### Finding the biaxial strain in the (001) plane that gives CO2 (P4_12_12) a wanted density

At which biaxial strain in the (001) plane does the density of CO2 (P4_12_12) reach 3.39 g/cm³, within 0.01 g/cm³? This is answered with PBEsol calculations in VASP 6.6.1. Possible runs are restricted to the settings -3.6, -2.4, -1.2 and 0 %.

Run 1 is at -1.2 %. It gives 3.27 g/cm³. The value so far is too low. Since stretching a crystal usually lowers its density, the next setting should lie on the side that corrects this, so the next run uses -2.4 %. It gives 3.33 g/cm³. The linear estimate from the last two runs is about -3.6 %. The nearest setting that can be used is -3.6 %. It gives 3.39 g/cm³. The result falls within the tolerance. No further runs are needed.